### The transverse strain of AlGaB2N4 (Cm) as a function of strain along [001] under uniaxial stress

The task is to find the strain along [001] under uniaxial stress at which AlGaB2N4 (Cm) has a transverse strain of 0.705 %, to within 0.070 %. Calculations with PBEsol, run in VASP, are used for this. Only the settings -3, -1.5, +1.5 and +3 % can be computed.

We begin at +1.5 %, which yields −0.330 %. Result so far: too low. Physical basis for the next step: a crystal that is stretched in one direction usually shrinks across it. Next setting: −1.5 %, giving 0.351 %. A linear estimate gives about −3.1 %. The next run uses the nearest available setting, −3 %, and yields 0.721 %. This meets the target of 0.705 % within the tolerance. The search is complete.